Finding the crystal among crystals that contain silicon with the wanted band gap

The aim here is to find, among 9 crystals that contain silicon, one with a band gap of 3.859 eV to within 0.200 eV. Each candidate gets its own mBJ calculation in VASP 6.6.1, one after the other. For the geometry, we relied on structures relaxed earlier with PBE.

The table gives the known mean atomic mass of each candidate.

\begin{tabular}{lrr}
\hline
candidate & structure & mean atomic mass (u) \\
\hline
Si7Ge & P-43m & 33.65 \\
Ru2SiGe & P2\_1 & 75.71 \\
SiGeO4 & P-3m1 & 27.45 \\
Si2N2O & Cmc2\_1 & 20.04 \\
HfSi4C5 & Imm2 & 35.09 \\
HfSiN2O & Cm & 50.12 \\
SiGe3N4O2 & P1 & 33.40 \\
Y2SiGeO7 & Cm & 35.50 \\
Zr2HfSiO8 & Cmm2 & 43.08 \\
\hline
\end{tabular}

In earlier results for crystals that contain silicon, those with a higher mean atomic mass have tended to show a smaller band gap, and we use that to choose the next candidate. The first candidate is SiGe3N4O2, and it gives 4.773 eV. To bring the value down to the target, we chose a crystal with a higher mean atomic mass, namely Zr2HfSiO8 at 43.08 u. The result is 3.783 eV. This crystal meets the target of 3.859 eV, which completes the search.